Calculations with PBE in Quantum ESPRESSO are used to find at which pressure the volume per atom of BaCa2Ti3O9 (Cmmm) equals 11.867 Å³, within 0.020 Å³. Calculations are available only at 0, 1.5, 3, 4.5 and 6 GPa.

The first run, at 3 GPa, gives 11.956 Å³. So far the value is too high. It is known that pressure lowers the volume per atom, and this points to 6 GPa as the next setting. The calculation there gives 11.769 Å³. A linear estimate from the two latest runs gives about 4.4 GPa. Running at 4.5 GPa, the closest available setting, yields 11.861 Å³. The target is reached within the tolerance, and the search finishes here.